Which of the 14 crystals of space group P-6m2 reaches a maximum zone-centre phonon frequency without LO shift of 223 cm⁻¹, within 20 cm⁻¹? The candidates are calculated in turn with PBEsol, using VASP.

The bulk modulus of each candidate is known from earlier calculations and is listed in the following table.

```
candidate  bulk modulus (GPa)
Al3Ni                     105
ZrHfN2                    275
CsSr2AsI2                  23
CoCu2Ag                   159
LaScO3                    116
ZrTaN2                    309
LaScIn2O6                 132
Zr4AlSiN2                 162
BaCuAs                     59
Tl3IBr2                    20
TiNbAlC                   169
NbAlWC                    206
Ga2CuAgO4                 161
TaMo2CN2                  372
```

In earlier results for crystals of space group P-6m2, the bulk modulus and the maximum zone-centre phonon frequency without LO shift mostly rise together: a higher bulk modulus goes with a higher maximum zone-centre phonon frequency without LO shift. This is used to select the next candidate.

1. The search opens with Zr4AlSiN2. Its maximum zone-centre phonon frequency without LO shift is 533 cm⁻¹.
2. This is too high, so a crystal with a lower bulk modulus is chosen next: CsSr2AsI2, with a bulk modulus of 23 GPa. It gives 167 cm⁻¹.
3. According to a straight line through the last two points, the target lies at a bulk modulus of about 44 GPa. The remaining candidate closest to this is BaCuAs (59 GPa), giving 192 cm⁻¹.
4. A straight line through the last two results puts the target at a bulk modulus of about 104 GPa. Of the remaining candidates, Al3Ni comes nearest (105 GPa), and it gives 354 cm⁻¹.

In total, four runs were carried out. Their results, like the rule used to choose candidates, indicate that the wanted crystal should have a bulk modulus between 59 GPa and 105 GPa. Since no untried candidate lies within these bounds, the search stops at this point. The nearest value obtained was 192 cm⁻¹, for BaCuAs.